The task is to find the pressure at which CaZn2P2 (P-3m1) has a density of 4.85 g/cm³, within 0.07 g/cm³. The calculations use PET-MAD-S 1.6+D3(BJ) in UPET 0.3.1. Runs are possible only at 0, 5, 10 and 20 GPa.

The search starts at 0 GPa. The result is 4.15 g/cm³. So far the value is too low. It is known that pressure raises the density. This points to 10 GPa as the next setting. The result is 4.64 g/cm³. The step helped but did not reach the target. A further step to 20 GPa gives 5.00 g/cm³. The target 4.85 g/cm³ is bracketed by two neighbouring settings, 10 GPa and 20 GPa. Both results lie outside the tolerance. So no setting is found. The closest is 20 GPa, which gives 5.00 g/cm³. Linear interpolation suggests about 15.8 GPa.